Our question: at what share of S replaced by Se does the density of TaMo2SnS8 (P-6m2) reach 6.2 g/cm³, within 0.1 g/cm³? We answer it with PBE+D3(BJ) calculations in the unnamed plane-wave code. The answer must come from the settings we can actually run. Those are 0, 37.5, 50, 75 and 100 %, and only those.

The first run is at 50 %. It gives 6.5 g/cm³.
The result lies above the target. One run gives no direction, so we test 75 %. That gives 6.9 g/cm³.
A linear estimate gives about 31 %. We pick 37.5 %, the closest available setting. The run gives 6.2 g/cm³.
That meets the tolerance. No further runs are needed.